To find the pressure that gives FeNiPd2 (P2/m) a density of 10.745 g/cm³ within 0.030 g/cm³, I ran a series of EAM calculations with LAMMPS. Only a fixed set of settings could be run, namely 0, 4, 8 and 12 GPa.

I began at 4 GPa, which gave 10.498 g/cm³. It is known that pressure raises the density. Because the current value was too low, this pointed to 8 GPa as the next setting, and the run there gave 10.728 g/cm³. With this value inside the tolerance, I ended the search, having made two runs.